# The maximum zone-centre phonon frequency without LO shift across crystals of space group P3m1 and the search for a target value

Among 10 crystals of space group P3m1, we look for a maximum zone-centre phonon frequency without LO shift of 152 cm⁻¹, allowing a tolerance of 20 cm⁻¹. The maximum zone-centre phonon frequency without LO shift is computed with SevenNet-0 in SevenNet 0.13.0, one candidate at a time.

For all candidates, the mean atomic mass is known in advance, as given in the following table.

| candidate | mean atomic mass (u) |
|---|---|
| B2SbAs | 54.6 |
| ScAl2GaN4 | 28.1 |
| ZrHfTiN3 | 59.9 |
| ScGaInN3 | 45.3 |
| Cd2TeSe | 107.8 |
| CoPtAsI | 114.0 |
| TaWMoP3 | 92.3 |
| InNi2AuBi | 127.6 |
| SiGe | 50.4 |
| ZnCd2HgS4 | 77.4 |

The choice of the next candidate follows a tendency seen in earlier results for crystals of space group P3m1, where a higher mean atomic mass mostly goes with a lower maximum zone-centre phonon frequency without LO shift. A first calculation for TaWMoP3 yields 384 cm⁻¹. This is too high, so a crystal with a higher mean atomic mass comes next: InNi2AuBi, whose mean atomic mass is 127.6 u. It gives 169 cm⁻¹. The search thus ends with this crystal, which meets the target within the tolerance.